Which of 10 crystals that contain silicon has a minimum optical phonon frequency of 89 cm⁻¹, within 9 cm⁻¹? We calculate minimum optical phonon frequency for one candidate at a time, at the PBEsol level with CP2K.

From earlier calculations, the bulk modulus of every candidate is already known and is given in the following table.

```
candidate	bulk modulus (GPa)
VCoSi (half-Heusler)	210.82
Si5Sn (P3m1)	75.85
WSiO4 (I-4m2)	225.67
Ni2Pd2Si3Ge (Pm)	161.86
W2SiB (P-6m2)	266.15
SiGeSe2S2 (C2)	22.65
NiPdSiGe (Pmm2)	153.99
SiO2 (rutile)	283.05
SrPtSi3 (I4mm)	108.28
CoSi (P2_13)	234.21
```

Within crystals that contain silicon, previous results link a higher bulk modulus mostly to a higher minimum optical phonon frequency. The next candidate is chosen with this in mind.

1. The first candidate, SiO2, gives a minimum optical phonon frequency of 282 cm⁻¹.
2. A lower bulk modulus is needed, and Si5Sn (75.85 GPa) is calculated next, returning 65 cm⁻¹.
3. Linear estimation from the latest pair suggests a bulk modulus near 98.77 GPa, so SrPtSi3 (108.28 GPa) is next, yielding 122 cm⁻¹.

The search concluded without a match. Based on the results obtained and the rule guiding the selection, the desired crystal should have a bulk modulus between 75.85 GPa and 108.28 GPa, yet none of the remaining untried candidates falls within this range. The closest computed value, 65 cm⁻¹, was found for Si5Sn.